We looked for the biaxial strain in the (0001) plane that brings the volume per atom of Rb6CuAuO2 (P-6m2) to 35.63 Å³, with a tolerance of 0.10 Å³, using PBEsol in VASP. The runs were limited to 0, +1.2, +2.4 and +3.6 %, so no other settings were available to us.

At 0 %, the result is 33.34 Å³. Since stretching a crystal usually gives it more volume and our value was too low, it made sense to try +2.4 % next. That run gave 34.89 Å³. The linear estimate from the last two runs is about +3.5 %. We used +3.6 %, the nearest available setting, which gives 35.69 Å³. This meets the target of 35.63 Å³ within the tolerance, which ends the search.